Which of these 12 crystals of space group Cmmm reaches a density of 7.66 g/cm³, within 0.30 g/cm³? We find out by running MACE-MPA-0 in MACE on one candidate after another.

Here are the candidates with their known mean atomic mass:

| candidate | mean atomic mass (u) |
|---|---|
| Zr2InCoAu | 111 |
| CoW7 | 168 |
| HfTiCo4Ge4 | 75 |
| TiSiGe2O8 | 29 |
| ZnHgO2 | 74 |
| Pt2PbO3 | 108 |
| Cu3Ir | 96 |
| HfSiGe2O8 | 40 |
| Zr3HfO8 | 48 |
| ZrSiGe2O8 | 33 |
| GdCoNi4 | 75 |
| Mg3ZnO4 | 25 |

The choice is guided by earlier results for crystals of space group Cmmm, in which those with a higher mean atomic mass mostly have a higher density.

The first candidate, ZrSiGe2O8, comes out at 5.38 g/cm³.

The value is too low. Going to a higher mean atomic mass, the next candidate is Zr3HfO8 at 48 u, giving 7.10 g/cm³.

Since the result is below the target, we pick ZnHgO2, with a higher mean atomic mass of 74 u. Result: 7.73 g/cm³.

This is the crystal we were looking for, found after three runs.